Which of the 9 crystals of three elements reaches an effective hole mass of 0.7 mₑ, within 0.1 mₑ? We answer this by calculating candidates one at a time with TASK in GPAW 26.7.0. The crystal structures were relaxed beforehand with r2SCAN, a different method from the one used for these values. Previous calculations supply the band gap of each candidate. They are summarised in the following table.

| candidate | structure | band gap (eV) |
|---|---|---|
| TaRuAs | half-Heusler | 1.133 |
| SnSiO4 | P2_1/c | 3.896 |
| HfGeO4 | Cmmm | 2.982 |
| AgNbO3 | R-3 | 3.159 |
| Ca3Te2Se | P-6m2 | 2.883 |
| GaBAs2 | P-4m2 | 1.149 |
| SiGe3O8 | Cmmm | 3.937 |
| LiMgSb | P6_3mc | 2.279 |
| Al2SbAs | Pmn2_1 | 1.741 |

A useful guide comes from earlier results for crystals of three elements: where the band gap is larger, the effective hole mass is mostly larger as well.

We started with AgNbO3, which gives 2.3 mₑ.

The result is above the target, which points to a crystal with a smaller band gap. Next is TaRuAs (1.133 eV), giving 0.6 mₑ.

That matches the target of 0.7 mₑ within the tolerance, and the search ends after two runs.